Choosing from crystals that contain magnesium by Young's modulus

The question is which of 10 crystals that contain magnesium has a Young's modulus of 45.40 GPa, within 5.00 GPa. The Young's modulus is calculated with SevenNet-l3i5 in SevenNet 0.13.0, one candidate at a time.

Below is the formation energy of each candidate, taken from earlier calculations.

| candidate | formation energy (eV/atom) |
|---|---|
| Mg2Sc2AlGaO8 (Pm) | -2.888 |
| LiMg2In2Ni3 (P-4m2) | -0.239 |
| Mg6TeS5 (P3m1) | -1.300 |
| Mg3ZnO4 (Cmmm) | -2.353 |
| Mg5Zn3Cd2Te10 (Pm) | -0.671 |
| MgZnIn4O8 (F-43m) | -1.702 |
| Mg4ZrHfO8 (C2/m) | -2.968 |
| Mg4ZrGeO8 (C2/m) | -2.580 |
| MgZn2CdS4 (Amm2) | -0.873 |
| MgZn2SeS2 (P3m1) | -0.970 |

The choice of candidates rests on earlier results for crystals that contain magnesium: those with a higher formation energy mostly have a lower Young's modulus. First candidate: Mg2Sc2AlGaO8, giving 174.30 GPa. That is too high, so the next candidate has a higher formation energy: MgZn2SeS2, at -0.970 eV/atom. It gives 56.80 GPa. A straight line through the last two results puts the target at a formation energy of about -0.784 eV/atom. Of those left, MgZn2CdS4 comes nearest (-0.873 eV/atom), and it gives 43.62 GPa. That meets the target of 45.40 GPa, and the search stops after three runs.